## Finding a crystal with a given lattice parameter a among crystals with the rock-salt structure

We look for a crystal with a lattice parameter a of 7.053 Å, allowing 0.080 Å. There are 10 candidates, all crystals with the rock-salt structure. The calculations use optB88-vdW in VASP, one candidate at a time. Known values of the mean atomic mass for all candidates:

| candidate | mean atomic mass (u) |
|---|---|
| InC | 63 |
| CdS | 72 |
| NaCl | 29 |
| TlI | 166 |
| InSe | 97 |
| TaC | 96 |
| HfN | 96 |
| CdTe | 120 |
| InAs | 95 |
| LaSb | 130 |

Earlier results for crystals with the rock-salt structure show that a higher mean atomic mass mostly goes with a larger lattice parameter a. We use this to choose.

1. The first candidate is CdTe. Its lattice parameter a comes out as 6.123 Å.
2. Below the target. The next candidate, TlI, has a higher mean atomic mass of 166 u. It gives 7.011 Å.

This crystal fits. The search stops here.